## Matching a wanted elastic constant C33 across crystals that contain magnesium

Which of 14 crystals that contain magnesium has an elastic constant C33 of 391.00 GPa, within 10.00 GPa? We calculate the elastic constant C33 for one candidate at a time, with PBE in VASP 6.6.1. For each candidate, earlier calculations provide the mean nearest-neighbour distance. We list these values below.

| candidate | mean nearest-neighbour distance (Å) |
|---|---|
| Mg3As2 (P-3m1) | 2.69 |
| BaMg2AsP (P4mm) | 2.70 |
| MgBe3O4 (P3m1) | 1.67 |
| Mg3Zn2CdS6 (P3m1) | 2.42 |
| MgZn5O6 (P31m) | 2.00 |
| MgAgSb (P4/nmm) | 2.93 |
| Mg6TeSe5 (P3m1) | 2.61 |
| SrLi2MgP2O8 (P-3) | 1.74 |
| MgS (wurtzite) | 2.46 |
| Mg3Te2Se (P6_3mc) | 2.70 |
| Mg3Sb2 (P-3m1) | 2.90 |
| MgCd2Se2S (P-3m1) | 2.77 |
| Mg2ZrHfO6 (P4/mmm) | 2.21 |
| Mg2Cd2TeS3 (P3m1) | 2.54 |

Earlier data on crystals that contain magnesium show a trend. Those with a larger mean nearest-neighbour distance mostly have a lower elastic constant C33. We let this trend guide the search.

We start with Mg3Zn2CdS6. The result is 105.77 GPa. Too low. MgBe3O4 has a smaller mean nearest-neighbour distance, 1.67 Å. Its result is 397.26 GPa. That matches the target of 391.00 GPa, and we stop here after two runs.